Finding a target band gap among crystals that contain bismuth

This search goes through 9 crystals that contain bismuth until one reaches a band gap of 1.0 eV within 0.1 eV. Calculations use PBEsol in Quantum ESPRESSO, one candidate at a time.

For all candidates, the mean atomic mass is known in advance:

```
candidate   structure  mean atomic mass (u)
AgAu3Bi4O8       Imm2                 103.9
Ca2ScBiO6      P4/mmm                  43.0
ScGa2BiO6          R3                  48.9
In3BiO6            R3                  64.9
Ga6Bi5Sb           Cm                 132.1
TaSn2BiO6        Amm2                  72.3
GaInBi2          P3m1                 150.6
BiSbTe2Se          C2                 133.0
AgBi           P4/mmm                 158.4
```

For crystals that contain bismuth, earlier results link a higher mean atomic mass to a smaller band gap in most cases. This trend guides which candidate is tried next.

The first candidate is BiSbTe2Se, with a band gap of 0.0 eV. The value falls short. AgAu3Bi4O8, with a lower mean atomic mass of 103.9 u, is tried next and gives 1.0 eV. The search therefore ends here, with this crystal as the one sought.